Among 11 crystals that contain sulfur, the search is for a crystal with a mean nearest-neighbour distance of 2.435 Å, within 0.020 Å, and the candidates are taken one by one and calculated with PBE+D3(BJ) using GPAW 26.7.0. The mean atomic mass of each candidate is already known and is listed in the table below.

| candidate | structure | mean atomic mass (u) |
|---|---|---|
| HfSn2Se5S | Cm | 94 |
| TaWSe3S | P3m1 | 106 |
| NbMoSn2S8 | Pmm2 | 57 |
| Bi4Sb4Te3Se3S6 | Pm | 107 |
| ReW2MoS8 | P3m1 | 76 |
| Cd2SeS | R-3m | 84 |
| Sb8Te10SeS | P-1 | 118 |
| V2Pt3Se9S | P3m1 | 95 |
| Bi4Se3SI4 | Pm | 134 |
| Al2SeS | P6_3mc | 41 |
| ZrVSe2S2 | P3m1 | 61 |

For crystals that contain sulfur, earlier results indicate that a higher mean atomic mass mostly comes with a larger mean nearest-neighbour distance. This relation is used to direct the search.

The search opens with Bi4Se3SI4, for which the mean nearest-neighbour distance comes to 2.892 Å. The result is too high, so a candidate with a lower mean atomic mass is needed, and ReW2MoS8, at 76 u, gives 2.402 Å. A linear estimate from the two latest results gives a mean atomic mass of about 80 u for the target, and Cd2SeS, which at 84 u comes nearest among the remaining crystals, gives 2.748 Å. After three runs, the search ends without a match. Taken together with the rule that guided the selection, the results so far place the wanted crystal at a mean atomic mass between 76 u and 84 u, yet none of the candidates still untried falls within that interval. The closest result obtained was that of ReW2MoS8, at 2.402 Å.